Setting biaxial strain in the (0001) plane to reach a chosen volume per atom in Sb2TeSe2 (R3m)

This brief records a search for the biaxial strain in the (0001) plane that brings the volume per atom of Sb2TeSe2 (R3m) to 28.45 Å³, to within 0.06 Å³, using PET-MAD-S 1.6+D3(BJ) as implemented in UPET. The runs were restricted to -1.5, 0, +1.5 and +3 %, and no other settings can be evaluated.

The first run, at 0 %, gives 28.89 Å³.

At this stage the result is too high. It is known that stretching a crystal usually gives it more volume. The search therefore moves to −1.5 %, where the value is 28.45 Å³.

The target is thereby reached within the tolerance, which ends the search after a total of two runs.